**Looking among crystals that contain selenium for a given effective hole mass**

The question is which of 14 crystals that contain selenium has an effective hole mass of 0.14 mₑ, within 0.03 mₑ. We calculate the effective hole mass one candidate at a time, with PBE+D3(BJ) in VASP. The following table lists the minimum direct gap for each candidate, taken from earlier calculations.

| candidate | structure | minimum direct gap (eV) |
|---|---|---|
| ZrSn3Se6S2 | P3m1 | 0.9 |
| Hf2Sn2Se5S3 | Cm | 1.0 |
| WMo2Se4S2 | Cm | 1.2 |
| Cu2WSe2S2 | Cmm2 | 1.5 |
| Ga4TeSe3 | P2/m | 0.6 |
| InSbSe3 | R3m | 0.5 |
| WMoSe4 | P-3m1 | 1.3 |
| WSeS | R3m | 1.8 |
| WMo2SeS5 | P3m1 | 1.5 |
| W3MoSe2S6 | Imm2 | 1.2 |
| Ga4In4Se7S | Pm | 0.4 |
| ZrHf3Se4S4 | P3m1 | 0.6 |
| Y2Bi2Te3Se3 | Cm | 0.9 |
| CdSe5 | Pmn2_1 | 0.5 |

Earlier results for crystals that contain selenium show that those with a larger minimum direct gap mostly have a larger effective hole mass, and this guides the choice.

For Ga4TeSe3, the first candidate, the effective hole mass is 0.18 mₑ. That is too high, so we turn to a crystal with a smaller minimum direct gap: InSbSe3, whose minimum direct gap is 0.5 eV. It gives 0.38 mₑ. InSbSe3 did not behave as the rule of thumb predicts, since its result moved away from the target. So the minimum direct gap is not everything, and we continue. Since the value is too high, we pick a candidate with a smaller minimum direct gap. That is Ga4In4Se7S, at 0.4 eV, which yields 0.16 mₑ. This is the crystal we were looking for, and the search ends here.